## Finding the pressure that gives Nb2Ru9Mo (P4/mmm) the wanted density

For Nb2Ru9Mo (P4/mmm), the aim was to find the pressure at which the density reaches 11.320 g/cm³, to within 0.010 g/cm³. The calculations were made with MACE-MPA-0 in MACE. Runs are possible only at the following settings: 0, 2, 4 and 6 GPa.

I began at 0 GPa, which gave 11.079 g/cm³.
With the result too low, I relied on the fact that pressure raises the density. That points towards 4 GPa, which gave 11.242 g/cm³.
On a straight line through the two latest runs, the target falls at about 5.9 GPa. The run at 6 GPa, the closest available, gave 11.320 g/cm³.
With 11.320 g/cm³ at 6 GPa, the target of 11.320 g/cm³ is met, after three runs.